For Ti2N (rutile), the biaxial strain in the (001) plane is sought at which the basal-plane Drude plasma energy equals 3.006 eV to within 0.020 eV. The basal-plane Drude plasma energy is calculated with PBEsol using the unnamed code. The accessible settings are limited to 0, +1.2, +2.4 and +3.6 %, and the answer is therefore confined to these values.

A first calculation was made at +1.2 %. It gave 3.104 eV.

As the value is too high and the direction is not yet known, a second point was calculated at +2.4 %. The result was 3.007 eV.

The result agrees with the target of 3.006 eV within the tolerance, so no further runs are needed. The search took two runs.